**Searching crystals of space group I-42m for a target band gap**

We search 9 crystals of space group I-42m for a band gap of 3.542 eV within 0.100 eV, computing one candidate at a time with LDA in VASP. The structures come from an earlier relaxation with PBEsol, not with the method used here.

Here is the known mean atomic mass of each candidate.

| candidate | mean atomic mass (u) |
|---|---|
| LaYSc2O6 | 41.4 |
| ZrHf3S8 | 73.6 |
| Cu2GeSe4 | 73.7 |
| MnCu2SnS4 | 53.6 |
| ZrHf3Se8 | 104.9 |
| LaYAl2O6 | 37.8 |
| TaSbO4F2 | 50.6 |
| ZrHf3O8 | 62.9 |
| Ba6SiSnO10 | 62.8 |

Past results for crystals of space group I-42m guide the search. In these crystals a higher mean atomic mass mostly means a smaller band gap.

You start with Cu2GeSe4, which gives 0.000 eV. Since the value falls short of the target, LaYAl2O6 comes next, with a lower mean atomic mass of 37.8 u. It gives 3.583 eV. That matches the target of 3.542 eV, and the search ends after two runs.